Which biaxial strain in the (0001) plane gives the target strain normal to the plane in Si3N4 (P6_3/m)

The question is what biaxial strain in the (0001) plane brings the strain normal to the plane of Si3N4 (P6_3/m) to -0.66 %, give or take 0.08 %. It is settled by PET-OMAD-S calculations in UPET 0.3.1. The available settings are -1.6, -0.8, +0.8 and +1.6 %, and no others.

At +0.8 %, the first calculation gives -0.36 %.

+1.6 % is tried next because the value so far is too high and a crystal that is stretched in a plane usually gets thinner across it. The result is -0.68 %.

The result is within the tolerance. The search is complete after two runs.

Between the runs, an interpolation puts exactly -0.66 % at about +1.550 %.